At which biaxial strain in the (001) plane does the volume per atom of Ti2N (rutile) come to 11.792 Å³, within 0.020 Å³? Calculations with LDA, carried out in VASP, are used to answer this. Calculations can be carried out only at the following settings: -2.4, -1.6, -0.8 and 0 %.

At -2.4 %, the first calculation yields 11.395 Å³. With the value too low, the choice of the next setting follows from physics: stretching a crystal usually gives it more volume. The run at -0.8 % gives 11.659 Å³. The straight line through the two most recent results meets the target at roughly +0.01 %. At 0 %, the nearest setting available, the result is 11.796 Å³. The result agrees with the target of 11.792 Å³ within the tolerance, so the search is complete after three runs.